The goal is a Debye temperature of 268 K for KF (rock salt), with a tolerance of 5 K. We vary the share of K replaced by Rb and calculate each case with PBEsol in VASP 6.6.1. The choice is restricted. Runs are possible at 0, 25, 50, 75 and 100 %, and not at values in between.

The search begins at 0 %, and this run gives 332 K.
The first setting tried was the outermost one available. The value it produced was too high. Only one direction is left open. The next run uses 25 % and returns 295 K.
A straight line through the last two runs reaches the target at about 43 %. The nearest available setting is 50 %, which gives 268 K.
The result lies within the tolerance, so no further runs are needed.